At what pressure does the lattice parameter c of ZrNbV2Si4 (Pmm2) reach 4.68 Å, within 0.01 Å? Calculations with r2SCAN in VASP were used to find out. Bear in mind that we can only look at 0, 4, 8 and 12 GPa, since those are the settings for which runs can be done here.

A first calculation at 0 GPa yields 4.74 Å. The value so far is too high. Since pressure usually shortens the lattice parameters, the next setting to try is 4 GPa, which gives 4.68 Å. This is within the tolerance of the target, so the search stops here after two runs.